To find the pressure giving Ti3TaSi4 (Pmmm) a lattice parameter c of 7.5323 Å (tolerance 0.0010 Å), a series of r2SCAN calculations was carried out in VASP 6.6.1. The settings open to calculation are limited to 0, 1.5, 3 and 4.5 GPa.

The initial calculation, at 4.5 GPa, returns 7.5291 Å.

At this stage the result is too low. It is known that pressure usually shortens the lattice parameters, so the search moved to 3 GPa, which gave 7.5364 Å.

No setting meets the tolerance. The target of 7.5323 Å lies between the results for the neighbouring settings 3 GPa and 4.5 GPa, but neither is close enough. The nearer is 4.5 GPa, with 7.5291 Å, and a straight line between the two results reaches the target at about 3.8 GPa.